**The density of CdPbTe2 (P3m1) as a function of pressure**

Calculations with PET-OMAD-S+D3(BJ) in UPET were used to determine the pressure for which CdPbTe2 (P3m1) reaches a density of 6.52 g/cm³, within 0.02 g/cm³. The available runs are restricted to 0, 0.5, 1, 1.5 and 2 GPa, and intermediate settings were not computed.

We started at 0 GPa, which gives 6.25 g/cm³. So far the result is too low. Because pressure raises the density, the search continued with 1 GPa and obtained 6.42 g/cm³. By a linear estimate from the last two results the target lies near 1.59 GPa, so the next run was at 1.5 GPa, the closest available, giving 6.52 g/cm³. This lies within the tolerance around the target of 6.52 g/cm³, so the search ends after three runs.